Sought is the biaxial strain in the (0001) plane that brings the minimum direct gap of Zr3Ge3N8 (R3) to 2.792 eV, to within 0.020 eV, as calculated with r2SCAN in GPAW. At settings other than -2, -1, 0, +1 and +2 %, no runs are possible.

The first run, at 0 %, gives 2.728 eV. That is too low, and one run alone does not show which way to go, so a second run is made at +2 %. It gives 2.534 eV. A straight line through the last two runs reaches the target at about −0.7 %. The nearest available setting is −1 %, which gives 2.806 eV. Here the result meets the target of 2.792 eV within the tolerance, and the search is finished.